## Finding a crystal with a chosen formation energy among crystals that contain barium

Here we search among crystals. There are 10 crystals that contain barium to choose from. We want a formation energy of -3.316 eV/atom (within 0.060 eV/atom). Each calculation uses the unnamed code with r2SCAN and covers one candidate. We already know the mean atomic mass for every candidate. Here it is:

| candidate | mean atomic mass (u) |
|---|---|
| Ba2SnPbO6 (Fm-3m) | 69.7 |
| Ba2TaInO6 (P4/mmm) | 66.6 |
| Ba2TaGaO6 (P4/mmm) | 62.1 |
| BaTi2PbO6 (P4/mmm) | 53.6 |
| Ba3MgO (Pm-3m) | 90.5 |
| BaLiBiTeO6 (F-43m) | 57.7 |
| Ba2SrTi3O9 (P-3m1) | 43.3 |
| BaSrHfNbO6 (F-43m) | 59.2 |
| Ba2Ti2S5O (I4/mmm) | 54.7 |
| BaSr2MgSi2O8 (P-3m1) | 37.2 |

Among crystals that contain barium, a higher mean atomic mass mostly goes with a higher formation energy. This guides our choice.

Candidate one is BaLiBiTeO6, with a result of -1.757 eV/atom. Too high, so the next pick has a lower mean atomic mass. That is BaSr2MgSi2O8, at 37.2 u, and it comes out at -3.269 eV/atom. This crystal is the one we were looking for.